Selecting among crystals of space group P3m1 by band gap

The aim here is to find which of 10 crystals of space group P3m1 has a band gap of 1.50 eV within 0.06 eV, calculating the band gap with WC in Quantum ESPRESSO for one candidate at a time. The crystal structures used here had been relaxed beforehand with PBEsol. The candidates are listed below together with their mean atomic mass, known in advance.

```
candidate    mean atomic mass (u)
Y2AlInN4                    46.96
SrZrCO                      51.71
HfMoN                       96.15
NbW3CN3                     87.31
GaInSb2                    107.02
ScBiO3                      60.39
YGa4BN6                     38.55
ZrHfTiPb3O9                 72.21
Zn4TeSe2S                   72.39
VW3CN3                      82.06
```

Among crystals of space group P3m1, a higher mean atomic mass has mostly gone along with a smaller band gap in earlier results, which served as a guide in this search.

The search begins with HfMoN, which gives a band gap of 0.00 eV.

As the result falls short of the target, ScBiO3, with a lower mean atomic mass of 60.39 u, is calculated next and gives 1.34 eV.

A linear estimate from the two latest results places the target near a mean atomic mass of 56.12 u, so SrZrCO, whose mean atomic mass of 51.71 u is the closest among those remaining, is next. It gives 1.53 eV.

With a result of 1.53 eV, SrZrCO meets the target of 1.50 eV, and the search ends after three runs.